The question is at which shear strain between [100] and [001] the band gap of Ge2SeS (Pmn2_1) reaches 0.972 eV, within 0.004 eV. I answered it with rVV10 calculations in VASP. Only the following settings are available for the runs: 0, +1.2, +2.4 and +3.6 %.

At +2.4 % the result is 0.909 eV. This falls short of the target. To find out which way to move, the next run is at 0 %, and it comes out at 0.980 eV.

With the target bracketed by 0 % and +2.4 %, the next step is +1.2 %, which gives 0.961 eV. Neither 0 % nor +1.2 % is within the tolerance, although the target of 0.972 eV sits between their results and no setting lies between them. The closest result belongs to 0 %: 0.980 eV. A linear estimate places the target at about +0.5 %.